A search was made among 14 crystals that contain sodium for a formation energy of −0.64 eV/atom, within 0.07 eV/atom, with each candidate calculated in turn using MACE-MPA-0 in MACE 0.3.16.

The following table records the volume per atom of the candidates, taken from calculations made earlier.

```
candidate,volume per atom (Å³)
NaCaHfNbO6 (F-43m),13.37
NaLiB2O4 (I-4),8.20
Na5InSe4 (P2_1/m),27.09
NaLi5MnCl8 (Immm),19.68
Na2MnCl4 (Pbam),23.41
Na2SnSbCO7 (P2_1/m),15.53
NaAgSe (I4/mmm),32.44
NaBiO3 (R3c),13.81
NaLiSb2Se4 (Pmm2),25.48
CsNa2P (Heusler),27.03
NaFe2S4 (P2/m),18.31
Na2Li4MnCl8 (I4/mmm),20.70
Na3CuBr4 (P-43m),32.67
NaBiO3 (R-3),15.04
```

Earlier results for crystals that contain sodium showed that those with a larger volume per atom mostly had a higher formation energy, and this guided the choice of candidates.

The search began with NaLiB2O4, which gave a formation energy of −2.38 eV/atom.

Being too low, the result led to the choice of Na2MnCl4, a crystal with a larger volume per atom of 23.41 Å³, which yielded −1.62 eV/atom.

To raise the result, a candidate with a larger volume per atom was selected, namely NaAgSe (32.44 Å³). It gave −0.60 eV/atom.

The value agreed with the target of −0.64 eV/atom, so this crystal was taken as the one sought.